This section records a search among 16 crystals of four elements for one with a band gap of 3.5 eV, within 0.2 eV. Each candidate was calculated in turn with DD-r2SCANH+SOC in the unnamed plane-wave code. Before the calculations, the crystal structures had been relaxed with r2SCAN. For all candidates, the mean atomic mass was known beforehand. It is listed here.

```
candidate,structure,mean atomic mass (u)
ZnGa2SnN4,I-42m,47.4
AlAgHg2Se4,I-42m,106.5
Sr2NbGaO6,Fm-3m,43.4
Sr2NbInO6,Fm-3m,47.9
Sr2LaNbO6,Fm-3m,50.3
TaNbBi2O8,P2,68.3
ZnGa2SiN4,I-42m,36.1
Mg3ZnGe2O8,R-3m,29.4
HfZnGa2N4,I-42m,54.9
Mg3ZnSn2O8,R-3m,36.0
Sr2ScNbO6,Fm-3m,40.9
Mg3ZnSi2O8,R-3m,23.0
Sr2NbAlO6,Fm-3m,39.1
Zn2AlAgSe4,I-42m,72.7
ZnGa2GeN4,I-42m,41.7
Ca2LaTaO6,C2/m,49.6
```

For crystals of four elements, earlier results indicate that a higher mean atomic mass mostly goes with a smaller value of band gap, and I chose the candidates with this in mind.

I started with Sr2NbAlO6, which gives 5.4 eV. That is too high, so I turned next to a crystal with a higher mean atomic mass: TaNbBi2O8, whose mean atomic mass is 68.3 u. It gives 3.5 eV. This is the crystal sought, with a value that matches 3.5 eV within the tolerance.